Calculations with MACE-MPA-0 in MACE 0.3.16 are used to locate the strain along [100] under uniaxial stress at which TiO2 (I4_1/amd) has a mean nearest-neighbour distance of 1.9564 Å, within 0.0008 Å. Calculations are available only at -1.5, -1, -0.5 and 0 %.

A first calculation at -1 % yields 1.9499 Å. It is known that stretching a crystal usually moves its atoms apart. Given a result that is too low, the search continued with 0 %, which gave 1.9579 Å. Because the target lies between the values at -1 % and 0 %, the search continues at -0.5 %, where the result is 1.9539 Å. No available setting meets the tolerance. The results for -0.5 % and 0 %, which are neighbours, bracket the target of 1.9564 Å without reaching it. Of the two, 0 % comes closest at 1.9579 Å. Linear interpolation places the target at about -0.19 %.